## A screen of crystals of space group Cm for a chosen band gap

Which of 12 crystals of space group Cm has a band gap of 1.21 eV, within 0.10 eV? We calculate the band gap one candidate at a time with revPBE in Quantum ESPRESSO. All crystal structures used here come from an earlier relaxation with PBEsol.

Each candidate's mean atomic mass is known beforehand and given below.

| candidate | mean atomic mass (u) |
|---|---|
| SnTeSe | 108 |
| SrHfTa2O8 | 63 |
| YScGaN3 | 41 |
| HfCrAs4 | 88 |
| Si21GeSn2 | 37 |
| GaInN2 | 53 |
| AlGaIn2As4 | 78 |
| Ga5InSb6 | 99 |
| AlGaIn2P4 | 56 |
| SrHfTaNbO8 | 56 |
| LaScTa2O8 | 56 |
| In5Ag3Au2Bi2 | 142 |

For crystals of space group Cm, earlier results mostly pair a higher mean atomic mass with a smaller band gap. Candidates are picked with this in mind.

Starting from AlGaIn2As4, the calculated band gap is 0.24 eV. Too low. Moving to a lower mean atomic mass, we try AlGaIn2P4 (56 u) and get 1.22 eV. The search is therefore over: this crystal meets 1.21 eV.